### Target volume per atom of Cu2AgAu (Pmm2) by varying the biaxial strain in the (001) plane

We searched for the biaxial strain in the (001) plane that brings the volume per atom of Cu2AgAu (Pmm2) to 14.57 Å³ within 0.01 Å³, using PBEsol in GPAW. We can run at -1, -0.5, 0, +0.5 and +1 % and at no other setting.

Starting at 0 %, we obtain 14.50 Å³. The value so far is too low. Since stretching a crystal usually gives it more volume, the next setting is +1 %, which gives 14.64 Å³.

From a straight line through the last two runs, the estimate is +0.50 %. The run at +0.5 %, nearest to it, gives 14.57 Å³. This lies close enough to the target of 14.57 Å³, and the search is complete after three runs.